Ni (fcc): share of Ni replaced by Cu required for a target volume per atom

At which share of Ni replaced by Cu does the volume per atom of Ni (fcc) come to 10.681 Å³, within 0.040 Å³? This is determined with PBEsol in VASP. Runs exist for 0, 25, 50, 75 and 100 % and for no other setting.

The calculation at 75 % comes first and gives 11.053 Å³.

The value is too high. Since a single run gives no direction, a second run follows at 100 %, giving 11.357 Å³.

A linear estimate from the last two runs puts the target at about 44 %. The nearest setting available is 50 %, which gives 10.797 Å³.

The last step went the right way but not far enough, so the next run is at 0 %, further on. It gives 10.384 Å³.

From a straight line through the last two results, the target lies at about 36 %. We run at 25 %, the nearest setting available, and obtain 10.590 Å³.

The search ends without a match: 25 % and 50 % are adjacent settings whose results bracket 10.681 Å³, but both lie outside the tolerance. 25 % comes closest, at 10.590 Å³, and a straight line between the two results meets the target near 36 %.